The task is to determine the biaxial strain in the (11-20) plane that brings the strain normal to the plane of HfZn2SnO6 (R3) to −1.211 % ± 0.200 %, by calculations with SevenNet-0 in SevenNet. Results can be obtained at -2.4, -1.2, +1.2 and +2.4 %, but not at intermediate settings.

A first calculation at +2.4 % yields −2.159 %. The current result is too low, and a crystal that is stretched in a plane usually gets thinner across it. This points to +1.2 % as the next setting. The run there gives −1.096 %. This is within the tolerance, and the search ends.